Searching crystals that contain lanthanum for a chosen density of states near the Fermi level

We have 10 crystals that contain lanthanum. We want one with a density of states near the Fermi level of 0.20 states/eV per atom, give or take 0.02 states/eV per atom. Each candidate is calculated separately with r2SCAN+rVV10 in VASP. The structures used here were not relaxed with the same method. They were relaxed beforehand with PBE.

We already know the mean atomic mass of each candidate. They are shown in the table below.

```
candidate,structure,mean atomic mass (u)
LaNi2Ge2,I4/mmm,80.3
LaNi2B2C,I4/mmm,48.3
La2GaNiSb4,P-4m2,111.7
LaTiFe4Si4,C2/m,52.2
La2TiFeO6,P4/mmm,47.8
LaNi2P2,I4/mmm,63.6
LaTiAl2O6,P3m1,33.7
LaNi2Sn2,I4/mmm,98.7
LaPtGe,I4_1md,135.5
LaNi2,cubic Laves,85.4
```

We can use earlier results for crystals that contain lanthanum. In these, a higher mean atomic mass usually comes with a higher density of states near the Fermi level. So the mean atomic mass helps us choose. We start with LaNi2P2. The calculation gives 0.37 states/eV per atom. The target is lower than this. We move to a crystal with a lower mean atomic mass. That is LaTiAl2O6, at 33.7 u. The result is 0.21 states/eV per atom. This crystal is the one we wanted. The search ends after two runs.